Adjusting the biaxial strain in the (001) plane to set the density of CsF (rock salt)

In this section, the biaxial strain in the (001) plane was sought at which the density of CsF (rock salt) reached 4.74 g/cm³ to within 0.01 g/cm³. The runs were made with r2SCAN in GPAW. Calculations could be performed at -3, -2, -1 and 0 %, and at these settings alone.

Starting at 0 %, the calculation gave 4.60 g/cm³. The current result was too low. As stretching a crystal usually lowers its density, the setting was moved to -1 %, where the value came out at 4.67 g/cm³. A linear estimate from the last two runs placed the target near -2.0 %. The run was made at the nearest available setting, -2 %, and gave 4.74 g/cm³. This result met the target of 4.74 g/cm³ within the tolerance, which ended the search after three runs.

The runs described above are listed in the table below in the order in which they were carried out.

| strain (%) | density (g/cm³) |
|---|---|
| 0 | 4.60 |
| -1 | 4.67 |
| -2 | 4.74 |